This search finds the thickness of a film with (10-10) faces that brings the minimum direct gap of AlP (wurtzite) to 2.718 eV, with a tolerance of 0.004 eV. All runs were done with HSE06 in Quantum ESPRESSO. The structures used here were first relaxed with r2SCAN. The tabulated values were then calculated on those fixed structures. Keep in mind that the calculations are available at 6.7, 10, 13.4 and 16.7 Å and at no other settings.

Run 1 is at 6.7 Å and yields 3.008 eV. Starting from an extreme setting, the first result was too high. Settings on that side are exhausted by definition, so we move inward to 10 Å. The result there is 2.761 eV.

The direction was right, but the step was too short. The next run, further on at 16.7 Å, gives 2.719 eV. That result is close enough to the target, and the search ends.